Dependence of the volume per atom of ZnCd3Te2Se2 (Cmm2) on biaxial strain in the (010) plane

The aim is to find the biaxial strain in the (010) plane at which the volume per atom of ZnCd3Te2Se2 (Cmm2) reaches 31.32 Å³, within 0.03 Å³. Calculations with PET-OMat-S in UPET 0.3.1 are used to answer this. Calculations are available only at -0.5, 0, +0.5 and +1 %, so the question can be answered only for these settings.

The first run, at +0.5 %, gives 31.51 Å³.
It is known that stretching a crystal usually gives it more volume. With the current value too high, the search therefore continues at 0 %, where the result is 31.32 Å³.
With this value inside the tolerance, no further runs are needed.